Which of 11 crystals of space group R-3 has a formation energy of −2.87 eV/atom, within 0.10 eV/atom? The formation energy is calculated with PBE in VASP 6.6.1, one candidate at a time. Earlier calculations give the volume per atom for every candidate. The values are as follows.

\begin{tabular}{lr}
\hline
candidate & volume per atom (Å³) \\
\hline
Li8VO6 & 8.3 \\
La4Si3O12 & 11.1 \\
MgZrB2O6 & 10.2 \\
Co3NiSb6As6 & 20.8 \\
Sm2TiAlO6 & 11.4 \\
TaPb2BiO6 & 15.5 \\
Pr2TiAlO6 & 11.5 \\
NaAuC2N2 & 18.5 \\
ScGaO3 & 11.0 \\
CdCoC2S6 & 17.4 \\
Ni6Pd14Sb7 & 16.1 \\
\hline
\end{tabular}

Among crystals of space group R-3, a larger volume per atom has mostly gone with a higher formation energy in earlier results. The choice of candidates follows this.

For the first candidate, ScGaO3, the calculated formation energy is −2.64 eV/atom. A value above the target calls for a smaller volume per atom. The choice is MgZrB2O6, whose volume per atom is 10.2 Å³, and its result is −2.82 eV/atom. This crystal is the one sought, and the search ends.